Question: which biaxial strain in the (0001) plane brings the minimum direct gap of LuYAl2O6 (P-3m1) to 4.988 eV, within 0.010 eV? We use LAK calculations in VASP to find out. Structure relaxation was a separate step. It used another method, PBE. You can run the calculation at -1, 0, +1 and +2 %, but at no other setting.

We start at 0 %. The result is 4.906 eV. This falls short of the target. One point is not enough to choose a direction. At +2 % we get 4.743 eV. We draw a straight line through the last two results. It meets the target at about -1.0 %. We run at -1 %, the closest setting we have, and get 4.991 eV. We are close enough to 4.988 eV now, so we stop. In total we made three runs.

For reference, the table below lists the runs in the order in which they were carried out.

| strain (%) | minimum direct gap (eV) |
|---|---|
| 0 | 4.906 |
| 2 | 4.743 |
| -1 | 4.991 |